The target is a maximum zone-centre phonon frequency without LO shift of 329.57 cm⁻¹, within 20.00 cm⁻¹, among 8 crystals of four elements. We evaluate the candidates singly with PBE in VASP 6.6.1.

Each candidate already has a calculated bulk modulus, shown in the table.

| candidate | structure | bulk modulus (GPa) |
|---|---|---|
| Hf2Sn2PI | P4mm | 90.22 |
| ZnHg2Te2S | P3m1 | 39.04 |
| LaTi2TaO8 | I-4m2 | 169.25 |
| NaLiCu2O4 | P-1 | 69.00 |
| Cd2HgTe2Se | P3m1 | 37.37 |
| AlB2PN2 | I-4m2 | 207.41 |
| Ga4SbAsP2 | Amm2 | 61.71 |
| SrLi4S2Br2 | P4/mmm | 27.74 |

The choice follows a trend in earlier results for crystals of four elements: a higher bulk modulus usually comes with a higher maximum zone-centre phonon frequency without LO shift.

We begin with AlB2PN2, which gives 925.39 cm⁻¹. Since the value lies above the target, we choose a lower bulk modulus and calculate Ga4SbAsP2 (61.71 GPa), which gives 328.69 cm⁻¹. This crystal meets 329.57 cm⁻¹, and the search concludes.